# Screening crystals of four elements for a target transverse speed of sound

Which of 14 crystals of four elements has a transverse speed of sound within 0.1 km/s of 5.1 km/s? Candidates are calculated one by one with PET-OMat-S in UPET 0.3.1.

For each candidate, the volume per atom from earlier calculations is given below.

```
candidate      structure  volume per atom (Å³)
ZnCd5W2N8             P1                15.250
NbCo4Ir2W           Amm2                13.018
Al6Co2Cu3Rh         Cmmm                12.717
TiAlCoPt            P4mm                14.129
BaZrPI               R3m                29.641
Al5Ga3In2Sb10         Pm                31.388
Na4SrSe2I2        P4/mmm                36.423
Fe3Co2Ni6Pd           Pm                11.445
CoCuTeSe             R3m                17.762
SnSb2Te2Se2         R-3m                28.994
ZnTlAsSe             R3m                28.088
CaMgAsBr            Pmm2                33.360
Ti3V3C2N4           C2/m                 9.380
Sr7CaIn2Bi2         Fmm2                40.432
```

The candidates are crystals of four elements. For such crystals of four elements, earlier results link a larger volume per atom with a lower transverse speed of sound in most cases. The choice relies on this link.

For the first candidate, TiAlCoPt, the transverse speed of sound comes out as 2.2 km/s. The result is too low, so the next candidate has a smaller volume per atom: Ti3V3C2N4, at 9.380 Å³. It gives 5.1 km/s. This is within the tolerance. The search ends after two runs with this crystal.